Problem: determine the thickness of a film with (10-10) faces that gives TaNb2N3 (R32) a mean nearest-neighbour distance of 2.1400 Å ± 0.0020 Å. Method: PBEsol, as run in GPAW 26.7.0. For this question, the available settings are 4.4, 5.9, 7.3 and 8.8 Å only.

The search starts at 5.9 Å. The result there is 2.0996 Å. The value is below the target. Since a single point gives no direction, a second run follows at 4.4 Å. It gives 2.0925 Å. Since the last step led away from the target, the next run is at 7.3 Å, on the other side. It yields 2.1289 Å. The change was in the right direction but too small. Going on to 8.8 Å gives 2.1386 Å. This meets the target of 2.1400 Å within the tolerance. The search is complete.